The question here is at which pressure the volume per atom of W3MoS8 (P-6m2) reaches 16.953 Å³, within 0.080 Å³. It is answered with GFN1-xTB calculations in tblite. For this question the available runs cover 0, 1.5, 3 and 6 GPa only.

The opening run is made at 3 GPa and comes out at 16.392 Å³. The value so far is too low, and since pressure lowers the volume per atom, the next setting to try is 0 GPa, which gives 17.144 Å³. With the target bracketed by the runs at 0 GPa and 3 GPa, a setting in between, 1.5 GPa, is chosen, and it yields 16.729 Å³. Although 0 GPa and 1.5 GPa are adjacent settings whose results enclose the target of 16.953 Å³, neither falls within the tolerance, so the search finds no match. Of the two, 0 GPa comes closest at 17.144 Å³. A linear interpolation between them suggests the target would be reached near 0.7 GPa.